This section describes a search among 9 crystals that contain aluminium for a band gap of 1.0 eV, allowing 0.2 eV. Candidates are calculated one at a time with DD-RSH-CAM in VASP. The crystal structures used here had been relaxed beforehand with r2SCAN. The known values of the mean atomic mass for all candidates are collected in the table below.

```json
[
  {"candidate": "GaAl3N4 (R-3m)", "mean atomic mass (u)": 25.84},
  {"candidate": "Zn2AlAgS4 (I-42m)", "mean atomic mass (u)": 49.23},
  {"candidate": "Al2GaInN4 (Amm2)", "mean atomic mass (u)": 36.82},
  {"candidate": "TaNbAl2O8 (P2)", "mean atomic mass (u)": 37.98},
  {"candidate": "AlGaCu2Te4 (I-4)", "mean atomic mass (u)": 91.77},
  {"candidate": "AlGa3P4 (Amm2)", "mean atomic mass (u)": 45.01},
  {"candidate": "Al2In3Sb5 (I-4m2)", "mean atomic mass (u)": 100.72},
  {"candidate": "AlAs (zinc blende)", "mean atomic mass (u)": 50.95},
  {"candidate": "Al3B3SbP2N3 (P31m)", "mean atomic mass (u)": 28.26}
]
```

For crystals that contain aluminium, earlier results indicate that the band gap is mostly smaller where the mean atomic mass is higher. The choice of candidates follows this trend.

Starting with GaAl3N4, we obtain a band gap of 5.3 eV.

Since the value is too high, we choose AlGaCu2Te4, which has a higher mean atomic mass of 91.77 u. The calculation yields 1.8 eV.

The result lies above the target, and we therefore turn to a crystal with a higher mean atomic mass: Al2In3Sb5, whose mean atomic mass is 100.72 u. It gives 0.9 eV.

This value lies within the tolerance of the target, so this crystal is the one we were looking for.